# Biaxial strain in the (001) plane required for a target mean nearest-neighbour distance in Fe4Ni (Fmmm)

The biaxial strain in the (001) plane at which the mean nearest-neighbour distance of Fe4Ni (Fmmm) reaches 2.3662 Å, within 0.0020 Å, is sought by calculations with LDA in VASP. The available settings are limited to -1.5, -1, -0.5 and 0 %.

The initial calculation is performed at 0 % and yields 2.3755 Å. Because stretching a crystal usually moves its atoms apart, and the value so far is too high, the search was moved to -1 %. A value of 2.3535 Å was found. A straight-line estimate through the last two points gives about -0.42 %. The nearest available setting is -0.5 %, and it yields 2.3654 Å. This is within the tolerance, and the search ends after three runs.